**The biaxial strain in the (0001) plane at which AlIn5N6 (P3m1) attains a given density**

Which biaxial strain in the (0001) plane brings the density of AlIn5N6 (P3m1) to 6.415 g/cm³, within 0.010 g/cm³, was established by successive PBE calculations with Quantum ESPRESSO 7.5. Only the settings -1.5, -0.75, 0, +0.75 and +1.5 % can be examined, as the runs are restricted to these values.

Starting at 0 %, the calculation gives 6.288 g/cm³. It is known that stretching a crystal usually lowers its density. As the result so far was too low, the search continued with -1.5 %, yielding 6.416 g/cm³. That result falls within the tolerance, which brought the search to an end.